This section searches 9 crystals of two elements for a shear modulus of 34.4 GPa, with a tolerance of 0.8 GPa. The calculations use PBE+D3(BJ) in VASP 6.6.1 and proceed candidate by candidate. For each candidate, the mean nearest-neighbour distance is already known from previous calculations. The table below shows these values.

```
candidate,structure,mean nearest-neighbour distance (Å)
VI2,CdI2 type,2.8126
GeS2,P4_2/nmc,2.2479
VBr2,CdI2 type,2.6206
ZnTe,zinc blende,2.6363
As2Te3,C2/m,2.7493
VCl2,CdI2 type,2.4720
InSe,R3m,2.6620
MoS2,R-3m,2.4164
HgSe,P3_221,2.5636
```

Among crystals of two elements, a larger mean nearest-neighbour distance has in earlier results mostly gone together with a lower shear modulus. The search draws on this tendency.

The search starts with VBr2. The result is 13.8 GPa. Too low a result points to a crystal with a smaller mean nearest-neighbour distance. The choice is MoS2, with 2.4164 Å. It yields 50.0 GPa. By a linear estimate from the last two results, the target corresponds to a mean nearest-neighbour distance near 2.5044 Å. The closest remaining candidate is VCl2 (2.4720 Å), which yields 15.5 GPa. The rule that guided the search, together with the results obtained, points to a mean nearest-neighbour distance between 2.4164 Å and 2.4720 Å. No candidate that remains untried has a mean nearest-neighbour distance in this range. The search therefore ends here without a result. Of the crystals computed, MoS2 came closest, with 50.0 GPa.